Let us find the strain along [110] under uniaxial stress at which GaAs (zinc blende) reaches a density of 5.221 g/cm³, to within 0.007 g/cm³. We try settings one at a time, calculating each with VASP 6.6.1 at the r2SCAN level. The available settings are limited to -2.4, -1.2, 0, +1.2 and +2.4 %.

Our first try is at 0 %, and it comes out at 5.277 g/cm³. The value so far is too high. Since stretching a crystal usually lowers its density, the next setting should be +2.4 %. It gives 5.208 g/cm³.

With the target between the values at 0 % and +2.4 %, we choose +1.2 % next. This gives 5.242 g/cm³. Neither +1.2 % nor +2.4 % gives a result within the tolerance, although the target of 5.221 g/cm³ lies between them and they are neighbouring settings. The nearer one is +2.4 %, at 5.208 g/cm³. If we join the two results with a straight line, the target is reached at about +1.9 %.